The aim is to find the biaxial strain in the (0001) plane at which HfN (NiAs type) has a mean nearest-neighbour distance of 2.2616 Å, to within 0.0020 Å. The runs use PET-MAD-S 1.6 in UPET 0.3.1. Keep in mind that runs are restricted to -3, -2, -1 and 0 %.

At -1 %, the result is 2.2500 Å. We are too low at the moment. Since stretching a crystal usually moves its atoms apart, 0 % is the sensible next step. It comes out at 2.2609 Å. That is within the tolerance, so the search stops here.